Determination of the pressure that yields a target mean nearest-neighbour distance in Si2Ge5Sn (R3m)

At which pressure does the mean nearest-neighbour distance of Si2Ge5Sn (R3m) attain 2.4497 Å, within a tolerance of 0.0020 Å? This question is addressed by PBE calculations in VASP. In the present work, only the settings 0, 1.5, 3 and 4.5 GPa were accessible to calculation.

An initial calculation at 0 GPa yields 2.4687 Å. The value obtained so far is too high. Since pressure usually brings the atoms closer together, the next run used 3 GPa, which gave 2.4336 Å. A straight line through the last two runs reaches the target at approximately 1.6 GPa. The nearest available setting, 1.5 GPa, gives 2.4503 Å. At 1.5 GPa, the result of 2.4503 Å satisfies the target of 2.4497 Å, concluding the search after three runs.